Looking among films that contain mercury for one with the wanted surface energy

Using SevenNet-0 in SevenNet, the surface energy of 12 films that contain mercury is calculated one at a time until one comes to 0.149 J/m², within 0.020 J/m². From earlier calculations, the mean nearest-neighbour distance of each candidate is already known. Here they are:

\begin{tabular}{lrrr}
\hline
candidate & crystal structure & film & mean nearest-neighbour distance (Å) \\
\hline
Hg5TeSe4(100) & I-4m2 & 6.6 Å & 2.67 \\
Zn4HgS5(11-20) & R3m & 5.8 Å & 2.32 \\
CdHgS2(11-20) & R3m & 4.2 Å & 2.48 \\
Cd4HgO5(001) & I4/m & 4.7 Å & 2.37 \\
HgTe(110) & zinc blende & 4.7 Å & 2.77 \\
TiHgN2(11-20) & P3m1 & 5.1 Å & 1.88 \\
GaHg2PtPb2(11-20) & R-3m & 4.7 Å & 2.75 \\
Mg4HgTe5(100) & I-4 & 15.3 Å & 2.77 \\
FeHgPt2(110) & P4/mmm & 8.1 Å & 2.61 \\
Zn3HgS4(010) & Cm & 7.7 Å & 2.33 \\
ZnCd2HgO4(11-20) & P3m1 & 5.2 Å & 2.05 \\
LiHg3(0001) & P6\_3/mmc & 12.0 Å & 3.07 \\
\hline
\end{tabular}

The choice was guided by earlier results for films that contain mercury, where those with a larger mean nearest-neighbour distance mostly had a lower surface energy.

I started with ZnCd2HgO4(11-20), which gave 0.471 J/m². Too high, so the search moved to a larger mean nearest-neighbour distance. The next candidate, FeHgPt2(110) with 2.61 Å, gave 0.596 J/m². Against the rule of thumb, FeHgPt2(110) took the result further from the target. So the mean nearest-neighbour distance is only part of the picture, and the search continues. Since the result is above the target, I moved to a larger mean nearest-neighbour distance and took LiHg3(0001) (3.07 Å), which gave 0.158 J/m². That matches the target of 0.149 J/m² within the tolerance, so this is the crystal I was looking for. It took three runs to find it.